# Finding the biaxial strain in the (11-20) plane at which NbInC2 (P6_3mc) reaches a target mean nearest-neighbour distance

Calculations with PET-OMat-S in UPET 0.3.1 were used to determine the biaxial strain in the (11-20) plane at which NbInC2 (P6_3mc) attains a mean nearest-neighbour distance of 2.065 Å, within 0.001 Å. Only the settings -1.2, 0, +1.2 and +2.4 % are accessible in the present set of runs.

A first calculation at 0 % results in 2.073 Å. At this stage the result was too high. It is known that stretching a crystal usually moves its atoms apart, so -1.2 % was chosen next, giving 2.065 Å. Since this result is within the tolerance, no further runs were needed. In total, the search took two runs.